The aim here is to find at which thickness of a film with (11-20) faces the mean nearest-neighbour distance of GaP (wurtzite) comes to 2.3546 Å, within 0.0008 Å. I answer this with MACE-MPA-0 calculations in MACE 0.3.16. Calculations can be carried out only at the following settings: 5.8, 7.8, 9.7 and 11.6 Å.

The initial calculation at 7.8 Å resulted in 2.3417 Å. With the result below the target and no direction yet known, I tried 5.8 Å next, which gave 2.3374 Å.

This step went the wrong way, so the next run used 9.7 Å, on the opposite side. It gave 2.3503 Å. This step went the right way but fell short, so the next run used 11.6 Å. It gave 2.3542 Å. The result agrees with the target within the tolerance, and the search was complete after four runs.